We looked for the pressure that brings the density of LiCu4As2P (P4/mmm) to 5.875 g/cm³, with a tolerance of 0.060 g/cm³, using PBEsol in VASP. Only the settings 0, 4, 8, 12 and 16 GPa were possible for the runs.

We started at 4 GPa and got 5.183 g/cm³.

Our current value is too low. From physics we expect that pressure raises the density. Following that, we chose 8 GPa, and it gave 5.684 g/cm³.

We moved in the right direction, just not far enough. Going on to 16 GPa gives 6.093 g/cm³.

The linear estimate from the last two runs is about 11.7 GPa. We used 12 GPa, the nearest available setting, which gives 5.902 g/cm³.

This meets the target of 5.875 g/cm³ within the tolerance, which ends the search.

For reference, the following table collects every run described above in the order they were done.

```json
[
  {"pressure (GPa)": 4, "density (g/cm³)": 5.183},
  {"pressure (GPa)": 8, "density (g/cm³)": 5.684},
  {"pressure (GPa)": 16, "density (g/cm³)": 6.093},
  {"pressure (GPa)": 12, "density (g/cm³)": 5.902}
]
```